## Finding the pressure at which BaZnSe2 (P3m1) reaches a given lattice parameter a

Exercise: at which pressure does the lattice parameter a of BaZnSe2 (P3m1) reach 4.4499 Å, within 0.0070 Å? We answer this with PBE calculations in Quantum ESPRESSO. Consider only 0, 0.5, 1, 1.5 and 2 GPa, since runs at any other setting are not possible here.

At 0 GPa, the calculation yields 4.4905 Å.

The value so far is too high. Since pressure usually shortens the lattice parameters, the next setting is 0.5 GPa. It gives 4.4499 Å.

The tolerance is satisfied, and the search is complete.